Selecting from crystals that contain gallium by formation energy

Here we search 11 crystals that contain gallium for a formation energy of -0.5625 eV/atom within 0.0300 eV/atom. We run PET-OMAD-S calculations in UPET 0.3.1, one candidate after the other.

For every candidate we already know the mean atomic mass, as the following table shows.

| candidate | structure | mean atomic mass (u) |
|---|---|---|
| ScAl2GaB2N6 | Cm | 22.86 |
| AlGa2In2P5 | I-4m2 | 55.09 |
| AlGaInN3 | Imm2 | 42.26 |
| Sc2AlGa3 | R-3m | 54.34 |
| AlGaSeS2 | Cm | 47.96 |
| Al7GaAs6P2 | Imm2 | 48.13 |
| AlGaIn4As6 | C222 | 83.79 |
| Al2GaSbN4 | P-42m | 37.68 |
| YScAl2Ga2N6 | Pmm2 | 34.28 |
| AlGa3As2P2 | P-1 | 55.99 |
| YGa3 | Cu3Au type | 74.52 |

The search is guided by a trend seen in earlier results for crystals that contain gallium, where a higher mean atomic mass mostly goes with a higher formation energy.

The first candidate is AlGaIn4As6, and its formation energy comes out as -0.2407 eV/atom. To bring the result down, we pick a crystal with a lower mean atomic mass, namely AlGa2In2P5 at 55.09 u. The calculation gives -0.3354 eV/atom. The result is above the target, so the next candidate should have a lower mean atomic mass. We take AlGaInN3, whose mean atomic mass is 42.26 u, and get -0.6556 eV/atom. The linear estimate gives a mean atomic mass of about 45.99 u. The nearest candidate left is AlGaSeS2, whose mean atomic mass is 47.96 u, and its result is -0.7704 eV/atom. Here the rule of thumb fails: AlGaSeS2 takes us further from the target. The mean atomic mass alone does not decide the result, but we continue. We fell short, so next comes Sc2AlGa3, whose mean atomic mass of 54.34 u is higher. Its result is -0.5526 eV/atom. This crystal is the one we were looking for, since its result lies within the tolerance of the target.